## Finding the pressure at which PbO2 (rutile) attains a chosen lattice parameter a

I sought the pressure at which the lattice parameter a of PbO2 (rutile) reaches 5.1063 Å within 0.0060 Å, using MACE-MPA-0 calculations in MACE. Calculations can be carried out only at the following settings: 0, 1.5, 3 and 6 GPa.

I started the search at 1.5 GPa, which gave 5.0709 Å.

Given that pressure usually shortens the lattice parameters, and that the value so far was too low, the appropriate next setting was 0 GPa. At this setting I found 5.1033 Å.

With this value inside the tolerance, I stopped the search after two runs in total.